The aim is a density of 6.516 g/cm³ for ZnSe (rock salt), within 0.010 g/cm³, and the biaxial strain in the (001) plane needed for it is determined by calculation (LDA, CP2K). The choice of setting is confined to 0, +1, +2 and +3 %, as runs cannot be performed anywhere else.

A first run was made at 0 %, giving 6.693 g/cm³. With the value so far being too high, the search is moved towards +1 %, because stretching a crystal usually lowers its density. This run gives 6.607 g/cm³.

A linear estimate from the last two runs places the target near +2.1 %. The closest available setting is +2 %, where 6.523 g/cm³ was obtained. As the target is reached within the tolerance, the search is stopped. Three runs were made in all.